# Screening of crystals of the CsCl type for a set formation energy

This search looks among 12 crystals of the CsCl type for a formation energy of -1.4268 eV/atom, within 0.0300 eV/atom, calculating one candidate at a time with AM05 in VASP. Earlier calculations give the mean nearest-neighbour distance for each candidate, as listed below.

```
candidate,mean nearest-neighbour distance (Å)
CdCu,2.718
NaBr,3.205
FeNi,2.428
MnNi,2.483
NiCu,2.413
TiRu,2.634
TiAu,2.783
TiNi,2.570
TiPd,2.710
CuAg,2.632
TaRu,2.715
TiPt,2.715
```

Among crystals of the CsCl type, a larger mean nearest-neighbour distance has mostly gone with a lower formation energy in earlier results. The search uses this as a guide. The search begins with NiCu, which gives 0.0843 eV/atom. NaBr follows, as its mean nearest-neighbour distance of 3.205 Å is larger and the last result was too high. The result is -1.4452 eV/atom. This matches the target of -1.4268 eV/atom within the tolerance, and after two runs the crystal sought has been found.